Among 8 crystals that contain gallium, the aim is to find one whose band gap is 3.843 eV, within 0.040 eV. Each candidate is calculated in turn with rMGGAC using VASP. The geometries come from an earlier relaxation with r2SCAN. The table below gives the mean atomic mass of every candidate, which is known in advance.

```
candidate          mean atomic mass (u)
GaP (zinc blende)                    50
GaCuHg2S4 (I-4)                      83
GaSb (wurtzite)                      96
GaAs (wurtzite)                      72
GaAlP2 (I-42d)                       40
GaAlN2 (I-42d)                       31
GaInP2 (P-4m2)                       62
Ga4SbAsP2 (I-42m)                    67
```

In earlier results for crystals that contain gallium, mean atomic mass and band gap have mostly moved in opposite directions, a higher mean atomic mass going with a smaller band gap. This helps decide which candidate to try. Starting with GaCuHg2S4, the band gap comes out at 0.467 eV. Since the value is too low, the search turns to a lower mean atomic mass, choosing GaAlN2 (31 u). It gives 3.869 eV. With this result the target is met, and the search among the crystals is complete.